The aim is to find the pressure at which In2GeS4 (I-4m2) has a volume per atom of 21.7 Å³, to within 0.1 Å³. Runs are made with r2SCAN in VASP 6.6.1. Only the following settings can be run: 0, 2, 4 and 8 GPa.

Starting at 8 GPa, the value comes out as 19.5 Å³. The value so far is too low. Since pressure lowers the volume per atom, the next setting should lie on the side that corrects this, so the next run uses 2 GPa. It gives 21.0 Å³. A linear estimate through the two latest runs points to about −0.8 GPa. Taking the nearest setting, 0 GPa, we obtain 21.6 Å³. This is within the tolerance, so the search stops here.

Below is the full list of runs, in the same order as they were made.

| pressure (GPa) | volume per atom (Å³) |
|---|---|
| 8 | 19.5 |
| 2 | 21.0 |
| 0 | 21.6 |